The question was which of 11 crystals of space group P31m would give a minimum direct gap of 2.02 eV, with a tolerance of 0.04 eV. Candidates were calculated one after the other with HSE06@PBE in GPAW 26.7.0. All structures used here had first been relaxed with PBE.

The mean atomic mass of each candidate was already known and is listed below.

```
candidate      mean atomic mass (u)
Al5InAs6                         58
Al5GaN6                          24
Na2LiGa3Se3S3                    50
Mg3Cd3Te2SeS3                    70
CaZn5O6                          39
B6P5N                            19
Na2TeO                           47
Al5GaP6                          33
Al5GaAs6                         55
Al5InSb6                         82
Mg3Zn3TeSe3S2                    58
```

Among crystals of space group P31m, earlier results indicated that the minimum direct gap was mostly smaller where the mean atomic mass was higher. The search was guided by this.

1. Na2LiGa3Se3S3 was taken first, and its minimum direct gap came out at 2.08 eV.
2. Since the value was too high, the next candidate had a higher mean atomic mass. This was Al5GaAs6, with a mean atomic mass of 55 u, and it gave 2.08 eV.
3. With the result too high, we chose Al5InAs6, whose mean atomic mass of 58 u was higher. Its calculation gave 2.04 eV.

With this result close enough to 2.02 eV, the search among the crystals was complete.